Search for a chosen shear modulus among crystals with the Heusler structure

Calculations with SevenNet-l3i5 in SevenNet 0.13.0 search 10 crystals with the Heusler structure for a shear modulus of 53.32 GPa, within 1.00 GPa. One candidate is calculated at a time.

Earlier calculations give the mean nearest-neighbour distance of each candidate. The table below lists them.

| candidate | mean nearest-neighbour distance (Å) |
|---|---|
| AlFe2Mo | 2.54 |
| CrAlFe2 | 2.46 |
| YInCu2 | 2.88 |
| TaFe2W | 2.63 |
| Mn2FeSi | 2.43 |
| LuYCu2 | 2.97 |
| VAlFe2 | 2.47 |
| MgScCu2 | 2.75 |
| ZrAlCu2 | 2.70 |
| MgNi2Sn | 2.67 |

The search was guided by earlier results for crystals with the Heusler structure. In these, the shear modulus is mostly lower where the mean nearest-neighbour distance is larger.

The first calculation, for VAlFe2, gives 54.40 GPa. The value is too high. The search moves to a larger mean nearest-neighbour distance. AlFe2Mo, with 2.54 Å, gives 53.29 GPa. This is the crystal that was looked for. No further crystals were checked.